# The formation energy of crystals of two elements and a search for a target value

This part looks for a crystal among 13 crystals of two elements whose formation energy is −2.977 eV/atom, with a tolerance of 0.100 eV/atom. Candidates are calculated one after the other with GAM, using VASP.

The table below lists the volume per atom of each candidate, taken from earlier calculations.

```json
[
  {"candidate": "Sc2O3 (C2/m)", "volume per atom (Å³)": 12.49},
  {"candidate": "NbPt2 (I4/mmm)", "volume per atom (Å³)": 16.51},
  {"candidate": "PtSi2 (fluorite)", "volume per atom (Å³)": 15.59},
  {"candidate": "NbPt (CsCl type)", "volume per atom (Å³)": 17.18},
  {"candidate": "VPt (CsCl type)", "volume per atom (Å³)": 15.58},
  {"candidate": "Pt2Mo (I4/mmm)", "volume per atom (Å³)": 15.73},
  {"candidate": "TiPt (CsCl type)", "volume per atom (Å³)": 16.13},
  {"candidate": "TaPt2 (I4/mmm)", "volume per atom (Å³)": 16.41},
  {"candidate": "TaPt (CsCl type)", "volume per atom (Å³)": 17.05},
  {"candidate": "PbO2 (Pa-3)", "volume per atom (Å³)": 13.78},
  {"candidate": "RuSe2 (rutile)", "volume per atom (Å³)": 21.27},
  {"candidate": "SiSn3 (I-42d)", "volume per atom (Å³)": 25.52},
  {"candidate": "Y2O3 (P-3m1)", "volume per atom (Å³)": 14.01}
]
```

Earlier results for crystals of two elements show that those with a larger volume per atom mostly also have a higher formation energy. This was used to guide the choice of candidates.

For the first candidate, SiSn3, the calculated formation energy is 0.351 eV/atom.

Since the result is above the target, a crystal with a smaller volume per atom is chosen next. This is VPt, whose volume per atom is 15.58 Å³, and it gives −0.188 eV/atom.

This is too high, so the next candidate has a smaller volume per atom: Sc2O3, with 12.49 Å³. It gives −3.043 eV/atom.

The search is complete: Sc2O3 gives −3.043 eV/atom, after three runs in total.